Which of 11 crystals of space group R-3 has a transverse speed of sound of 4.65 km/s, within 0.06 km/s? We calculate the transverse speed of sound one candidate at a time with rigid-ion Morse in LAMMPS. The table gives the known mean atomic mass of every candidate.

```
candidate,mean atomic mass (u)
SiSn3O8,42.68
Mg2TiSiO6,22.06
BaSnO3,60.81
ZrCoO3,39.63
CaZrO3,35.86
ZrNiO3,39.58
Li8GeO6,14.94
CaSnO3,41.36
MgSiO3,20.08
Ba2Zr2Ge3O12,45.63
MgGeO3,28.99
```

Earlier results show that crystals of space group R-3 with a higher mean atomic mass mostly have a lower transverse speed of sound. The selection follows this trend.

The calculation begins with BaSnO3 and yields 2.66 km/s. This is too low, so a crystal with a lower mean atomic mass follows: MgSiO3 (20.08 u), giving 4.62 km/s. The search stops here: this is the crystal sought.